The question is at which biaxial strain in the (001) plane the band gap of NaCl (rock salt) reaches 5.18 eV, within 0.01 eV. I answered it with PBE calculations in SIESTA. Runs are only possible at -2.4, -1.2, 0, +1.2 and +2.4 %, so I'll stick to those.

First I tried 0 %. That gives 5.05 eV.

That falls short of the target. With only one run the direction is unknown, so I checked −2.4 %, which gives 5.18 eV.

That falls inside the tolerance, and the search took two runs in total.